### GaAs (NiAs type): setting the Fermi velocity by pressure

Calculations with LDA (VWN)+SOC, run in FLEUR, are used to find the pressure at which GaAs (NiAs type) has a Fermi velocity of 8.542 ×10⁵ m/s to within 0.050 ×10⁵ m/s. Each structure had first been relaxed with PBEsol. The available settings are limited to 0, 4, 8 and 12 GPa.

First run: 9.244 ×10⁵ m/s at 8 GPa. This lies above the target, and one point gives no direction. A second run at 12 GPa returns 9.523 ×10⁵ m/s. A linear estimate from the last two runs puts the target near -2.1 GPa. The closest setting available, 0 GPa, gives 8.548 ×10⁵ m/s. The result is close enough to the target, and no further runs are needed.